Biaxial strain in the (0001) plane as a means of setting the band gap of Zn3CdSeS3 (R3m)

This entry records the search for the biaxial strain in the (0001) plane at which the band gap of Zn3CdSeS3 (R3m) reaches 1.23 eV, within 0.02 eV. Each run is a PBEsol+D3(BJ) calculation performed in GPAW 26.7.0. The calculations start from structures that had already been relaxed at the PBEsol level. Calculations are available only at the following settings: 0, +1, +2 and +3 %.

The initial setting is 0 %, and the corresponding result is 1.44 eV.

At the extreme setting used first, the value was too high. This leaves only the settings on one side to be tried. The run at +1 % gives 1.34 eV.

The straight line defined by the last two runs meets the target at approximately +2.1 %. The next run is therefore made at +2 %, the nearest available setting, giving 1.23 eV.

This is close enough to the target of 1.23 eV to satisfy the tolerance. The search therefore ends, having required three runs.